Using SevenNet and SevenNet-0, we look for the strain along [0001] under uniaxial stress at which the calculated mean nearest-neighbour distance of WO3 (P6/mmm) equals 1.9287 Å, allowing a deviation of 0.0007 Å. The calculations in this exercise can only be run at the following settings: -1.5, -1, -0.5 and 0 %.

Our first run is at 0 %, and it comes out at 1.9329 Å. Since the value is too high and stretching a crystal usually moves its atoms apart, there is no need to test settings on the other side. The next run, at -0.5 %, produces 1.9284 Å. Since the value now falls within the tolerance, no further runs are needed, and the search finishes after two runs. An interpolation between the runs places the exact value of 1.9287 Å at about -0.467 %.